### Setting the density of GaInN2 (R3m) with the strain along [0001] under uniaxial stress: a worked example

Which strain along [0001] under uniaxial stress gives GaInN2 (R3m) a density of 6.296 g/cm³? We accept any result within 0.007 g/cm³. To find out, we run PET-OMat-S calculations in UPET. Only the following settings can be chosen for a run: 0, +1.2, +2.4 and +3.6 %.

Let us start with +2.4 %. The result is 6.254 g/cm³.

The current value is too low. Here the physics helps, since stretching a crystal usually lowers its density. The next setting is therefore 0 %. It gives 6.343 g/cm³.

A straight line through the two latest points crosses the target at roughly +1.3 %. So we go to +1.2 %, the nearest setting. This gives 6.300 g/cm³.

This is within the tolerance. So the search stops here.